For C (diamond), we search for the biaxial strain in the (001) plane that gives a density of 3.494 g/cm³ within 0.005 g/cm³, calculating each setting with PBE in VASP. Keep in mind that calculations are available only at -0.5, 0, +0.5 and +1 %, so the answer has to be one of these settings.

At -0.5 %, the first calculation yields 3.528 g/cm³. So far the result is too high. Recall that stretching a crystal usually lowers its density. Following that, we try 0 % next and obtain 3.497 g/cm³. At 0 % we obtain 3.497 g/cm³, which is close enough to 3.494 g/cm³. The search took two runs.